We searched 11 crystals of three elements for a minimum direct gap of 1.5 eV (tolerance 0.2 eV), calculating one candidate after another with HSEsol in the unnamed plane-wave code. The crystal structures had been relaxed beforehand with r2SCAN. Each candidate's mean atomic mass, already known, is given below.

```
candidate     structure  mean atomic mass (u)
TiSiO4               C2                 23.32
GaIn3Te4          I-42m                115.57
Zr2TiO6           P-3m1                 36.26
GaAlN2             C2/m                 31.18
Ca2MgS3              Cc                 33.44
H4NF             P6_3mc                  6.17
Y2AlN3             C2/m                 41.14
InAgSe2           I-42d                 95.16
LaNiBi     half-Heusler                135.53
HgZnTe2             R3m                130.29
Li2PdO2            Immm                 30.46
```

Among earlier results for crystals of three elements, those with a higher mean atomic mass mostly have a smaller minimum direct gap, which guides the choice here. We began with GaIn3Te4, which gives 0.3 eV. Below the target, hence a lower mean atomic mass: InAgSe2, with 95.16 u, gives 0.8 eV. Since the value falls short, we chose Y2AlN3, with a lower mean atomic mass of 41.14 u, and obtained 1.5 eV. So this is the one, and the search is complete after three runs.